This search asks at which biaxial strain in the (001) plane Si3Sn (P-4m2) reaches a density of 3.47 g/cm³, within 0.01 g/cm³. SIESTA with optB88-vdW supplies the values. The available runs use -0.75, 0, +0.75 and +1.5 %, and nothing lies in between.

Starting at +1.5 %, we find 3.38 g/cm³. The current result is too low. Since stretching a crystal usually lowers its density, the next run moves to +0.75 %, which gives 3.41 g/cm³. A straight line through the last two runs reaches the target at about −0.75 %. The nearest available setting is −0.75 %, and it gives 3.47 g/cm³. With this value inside the tolerance, no further run is needed.

We now gather the runs described so far into one table, keeping the order in which they are carried out.

```
strain (%)  density (g/cm³)
1.5                    3.38
0.75                   3.41
−0.75                  3.47
```